The aim of this search is to find the biaxial strain in the (001) plane at which the volume per atom of MoTeSe (P2_1/m) reaches 22.415 Å³, within 0.020 Å³. Each setting is checked by a calculation with PBE+D3(BJ) in VASP 6.6.1. No runs can be made between the listed settings, which are -1.6, -0.8, 0, +0.8 and +1.6 %.

The first run, at -0.8 %, gives 22.238 Å³. The latest result is too low. The next setting is taken from the side indicated by the fact that stretching a crystal usually gives it more volume, so the search proceeds to 0 %, where the value is 22.335 Å³. A straight line through the last two runs reaches the target at about +0.66 %. The nearest available setting is +0.8 %, which gives 22.420 Å³. Since the result falls inside the tolerance, the search is complete after three runs.